This entry records a search for the biaxial strain in the (001) plane at which ZrSn2S6 (C2/m) attains a density of 4.302 g/cm³ to within 0.006 g/cm³, using r2SCAN+D3(BJ) in VASP 6.6.1. Calculations for this entry are available only at -2.25, -1.5, -0.75 and 0 %.

The opening run is made at 0 % and comes out at 4.175 g/cm³. The value so far is too low, and since stretching a crystal usually lowers its density, the next setting to try is -0.75 %, which gives 4.216 g/cm³.

A straight line through the last two runs reaches the target at about -2.32 %. The nearest available setting is -2.25 %, which gives 4.305 g/cm³. This meets the target of 4.302 g/cm³ within the tolerance, and the search is complete.